The goal is a strain normal to the plane of 0.74 % for NaTaSO2 (P4/mmm), with a tolerance of 0.10 %. We vary the biaxial strain in the (110) plane and calculate each case with LDA in Quantum ESPRESSO. Not every setting can be computed. The runs are limited to -2, -1, +1 and +2 %.

A first calculation at +2 % gives -1.30 %. Here the result is too low. Since a crystal that is stretched in a plane usually gets thinner across it, we can tell where to look rather than guess. The next run uses +1 %, and it yields -0.66 %.

Drawing a straight line through the last two results, we expect the target near -1.2 %. We run at -1 %, the closest setting available, and obtain 0.68 %. That value is near enough to the target, so we stop after three runs.